# Tuning the volume per atom of TiTaSi4 (F222) through the pressure

To find the pressure at which TiTaSi4 (F222) attains a volume per atom of 14.069 Å³, within 0.050 Å³, we performed a series of MACE-MPA-0 calculations with MACE 0.3.16. Since runs are possible only at 0, 4, 8, 12 and 16 GPa, the answer is restricted to these values.

At 0 GPa, the initial run gives 14.364 Å³.
It is known that pressure lowers the volume per atom. As the current result was too high, this pointed to 4 GPa as the next setting, and the run there gave 14.059 Å³.
This is close enough to the target of 14.069 Å³ to fall within the tolerance, which ended the search.
An interpolation between the calculated points places the exact value of 14.069 Å³ at approximately 3.87 GPa.